Setting biaxial strain in the (001) plane to reach a chosen band gap in Ga2BAs2P (Imm2)

This brief records a search for the biaxial strain in the (001) plane that brings the band gap of Ga2BAs2P (Imm2) to 1.07 eV, to within 0.01 eV, using evGW0@r2SCAN as implemented in VASP 6.6.1. The structures used here are those obtained from an earlier relaxation with HSE06. Results can be obtained at 0, +1, +2 and +3 %. Intermediate or additional settings are not available.

At 0 %, the initial calculation yields 1.10 eV.

An extreme setting was used for the first run, and the resulting value exceeded the target. The remaining settings all lie on one side of it. Of these, +2 % came next and gave 1.03 eV.

A linear estimate from the last two results places the target near +0.9 %. At +1 %, the closest setting available, the value is 1.07 eV.

The value is sufficiently close to the target of 1.07 eV, and the search is complete after three runs.